**Adjusting biaxial strain in the (0001) plane to reach a target density in Ga2In2Se3S (P3m1)**

Target for this search: a density of 4.86 g/cm³ for Ga2In2Se3S (P3m1), within 0.01 g/cm³, set by choosing the biaxial strain in the (0001) plane. The runs are done with PBE+D3(BJ) in VASP. Runs are possible only at the following settings: 0, +1.5, +3 and +4.5 %.

A first run at +1.5 % comes out at 4.95 g/cm³.

Our value at this stage is too high, and stretching a crystal usually lowers its density. The next setting is therefore +3 %, with a result of 4.86 g/cm³.

The search is complete after two runs, since the value meets the tolerance.